A target maximum zone-centre phonon frequency without LO shift among crystals of space group C2/m that contain ruthenium

Among 13 crystals of space group C2/m that contain ruthenium I want to find one with a maximum zone-centre phonon frequency without LO shift of 190.1 cm⁻¹, within 20.0 cm⁻¹. The maximum zone-centre phonon frequency without LO shift is computed with SevenNet-l3i5 in SevenNet for one candidate after another.

What I have to start with is the mean atomic mass of each candidate, listed below.

<table>
<tr><th>candidate</th><th>mean atomic mass (u)</th></tr>
<tr><td>Co2Rh3Ru</td><td>88</td></tr>
<tr><td>Al2FeRuO6</td><td>31</td></tr>
<tr><td>Sr2RuSnO6</td><td>49</td></tr>
<tr><td>Ca2HfRuO6</td><td>46</td></tr>
<tr><td>AgIrRu2</td><td>126</td></tr>
<tr><td>MnRu5Sn6</td><td>106</td></tr>
<tr><td>Sr2TaRuO6</td><td>55</td></tr>
<tr><td>HfRuPb2O6</td><td>79</td></tr>
<tr><td>CoRu5Sn6</td><td>106</td></tr>
<tr><td>Sr2HfRuO6</td><td>55</td></tr>
<tr><td>Ni2Cu2Ru</td><td>69</td></tr>
<tr><td>HfRuSn2O6</td><td>61</td></tr>
<tr><td>Sc2FeRuO6</td><td>34</td></tr>
</table>

Earlier results tell me that, for crystals of space group C2/m that contain ruthenium, the maximum zone-centre phonon frequency without LO shift mostly goes down when the mean atomic mass goes up. This guides which candidate I try next.

Starting with Co2Rh3Ru, I get 237.7 cm⁻¹. Too high, then. I move to MnRu5Sn6, whose mean atomic mass is higher at 106 u, and get 233.4 cm⁻¹. The result is too high. The next candidate should have a higher mean atomic mass, so I take AgIrRu2, with 126 u, and obtain 200.9 cm⁻¹. That meets the target 190.1 cm⁻¹ within the tolerance, so the search ends with this crystal.